Which of 11 crystals that contain scandium has a longitudinal speed of sound of 6.18 km/s, within 0.10 km/s? This was determined by calculating the longitudinal speed of sound of one candidate at a time in MACE with MACE-MPA-0.

For each candidate, the mean atomic mass is already available:

```
candidate       structure  mean atomic mass (u)
Li3ScMo2As2O14        P-1                  28.7
ScAl2GaN4              Pm                  28.1
Sc2PtIr            P4/mmm                 119.3
ScGaN2             P4/mmm                  35.7
ScTaO4               P2/c                  48.3
Sc2AlGaO6           P-6m2                  28.3
La2Sc8AlInN12        C2/m                  39.5
LaSc2BiO6           P-3m1                  53.4
ScNbGe2O8             I-4                  34.3
ScInN2               R-3m                  46.9
ScMnCo               Amm2                  52.9
```

For crystals that contain scandium, earlier results show that a higher mean atomic mass mostly goes with a lower longitudinal speed of sound. This was used to guide the choice.

Sc2AlGaO6 was calculated first and gives 8.31 km/s. This is too high, so a crystal with a higher mean atomic mass is taken next: LaSc2BiO6, with a mean atomic mass of 53.4 u. It gives 5.87 km/s. Taking the last two results as a straight line, the target corresponds to a mean atomic mass of roughly 50.2 u. ScTaO4 (48.3 u) is the nearest remaining candidate, and 6.22 km/s is obtained for it. The search therefore stops here, since this is the crystal that was sought.